### Finding the strain along [0001] under uniaxial stress at which CdS (wurtzite) reaches a target band gap

The question here is at which strain along [0001] under uniaxial stress the band gap of CdS (wurtzite) reaches 1.560 eV, within 0.006 eV. Calculations with r2SCAN+D3(BJ) in GPAW are used to answer it. Only the settings 0, +1, +2 and +3 % were available for the runs.

First, 0 % is tried, giving 1.638 eV.

A value that is too high at an end of the range leaves just one direction to go. So the search moves to +2 %. This run gives 1.562 eV. With this value inside the tolerance, the search is complete after two runs.